Which of 10 crystals of space group P6/mmm has a bulk modulus of 214.8 GPa, within 5.0 GPa? The bulk modulus is calculated with SevenNet-l3i5 in SevenNet for one candidate at a time.

For each candidate, earlier calculations give the mean nearest-neighbour distance shown in the table.

```
candidate  mean nearest-neighbour distance (Å)
SrHfCu10                                 2.549
Ni3CuSn2                                 2.591
MoO3                                     1.925
AgRu3Si2                                 2.535
TiCo6Si6                                 2.352
TiAl6Co6                                 2.458
HfB2                                     2.051
Ni3AuSn2                                 2.627
ZrIr3B2                                  2.363
ZrRh3B2                                  2.315
```

For crystals of space group P6/mmm, earlier results indicate that the bulk modulus is mostly lower where the mean nearest-neighbour distance is larger. The search uses this as a guide.

To begin with, HfB2 is calculated and yields 255.8 GPa. That is too high, so a crystal with a larger mean nearest-neighbour distance comes next: ZrRh3B2, whose mean nearest-neighbour distance is 2.315 Å. It gives 231.0 GPa. A straight line through the last two results puts the target at a mean nearest-neighbour distance of about 2.487 Å. Of those left, TiAl6Co6 comes nearest (2.458 Å), and it gives 164.6 GPa. On a straight line through the two latest results, the target lies near a mean nearest-neighbour distance of 2.350 Å. Among the remaining candidates, TiCo6Si6 (2.352 Å) is closest and yields 212.2 GPa. Since this is within the tolerance of the target value, this crystal is the one that was looked for, found after four runs.